Thickness of a film with (11-20) faces as a means to set the band gap of Cd4As2S (P3m1)

For Cd4As2S (P3m1), the band gap is to reach 2.1 eV, within 0.1 eV. The thickness of a film with (11-20) faces needed for this is found with PBE calculations in SIESTA 5.4.2. These calculations start from structures relaxed with PBEsol. The available runs are limited to 4.4, 6.7, 8.9 and 11.1 Å.

At 11.1 Å, the first run gives 0.6 eV. Too low a result at the end of the range leaves only one direction open. The first run gave such a result. The next run therefore uses 8.9 Å. It yields 1.0 eV. The last step went the right way, but not far enough. The next run is at 6.7 Å, further on. It gives 1.2 eV. The direction was right, but the step was too small. A run further on, at 4.4 Å, gives 2.0 eV. This is within the tolerance. The search ends here.

The table that follows summarises the runs. Their order is the order of calculation.

| thickness (Å) | band gap (eV) |
|---|---|
| 11.1 | 0.6 |
| 8.9 | 1.0 |
| 6.7 | 1.2 |
| 4.4 | 2.0 |